Selecting by work function from a set of films with (001) faces that contain tin

Problem: among 16 films with (001) faces that contain tin, find one with a work function within 0.05 eV of 4.01 eV. Method: PBE, in VASP 6.6.1, calculating one candidate after another.

For each candidate, the mean nearest-neighbour distance is available from earlier calculations, as listed here.

| candidate | crystal structure | film | mean nearest-neighbour distance (Å) |
|---|---|---|---|
| AlNi3CuSn(001) | – | 13 Å, Al at the surface | 2.485 |
| In2AuSn2(001) | C2/m | 12.7 Å | 2.975 |
| SnPbBi2(001) | – | 13 Å, Sn at the surface | 3.090 |
| PdSn4(001) | Ccce | 6.5 Å | 2.669 |
| Ni3Sn2Sb2(001) | C2/m | 15.5 Å | 2.570 |
| SnTeS(001) | F-43m | 11.3 Å | 2.695 |
| Ca2Sn(001) | Pnma | 19.2 Å | 3.224 |
| Ni3Cu2Sn2(001) | C2/m | 4.8 Å | 2.424 |
| Ti4Si3Sn(001) | – | 10 Å, Sn at the surface | 2.532 |
| AuSn4(001) | Ccce | 13.1 Å | 2.838 |
| Cu4SnSb(001) | – | 12 Å, Sn at the surface | 2.617 |
| Ni3Sn4(001) | C2/m | 15.3 Å | 2.586 |
| Al2Ag2Sn(001) | – | 10 Å, Sn at the surface | 2.753 |
| Al3CuSn(001) | – | 12 Å, Sn at the surface | 2.701 |
| SnO2(001) | I4_1/amd | 15.6 Å | 2.089 |
| Ni4Si2GeSn(001) | – | 12 Å, Sn at the surface | 2.334 |

Among films with (001) faces that contain tin, a larger mean nearest-neighbour distance mostly goes with a smaller work function, according to earlier results. This helps us choose the next candidate.

1. Starting with Ni3Sn4(001), we find a work function of 4.28 eV.
2. This is too high, so we turn to a crystal with a larger mean nearest-neighbour distance: Al3CuSn(001), with 2.701 Å. It gives 4.03 eV.

The result fits the target of 4.01 eV, so this is the crystal we wanted. In all, the search took two runs.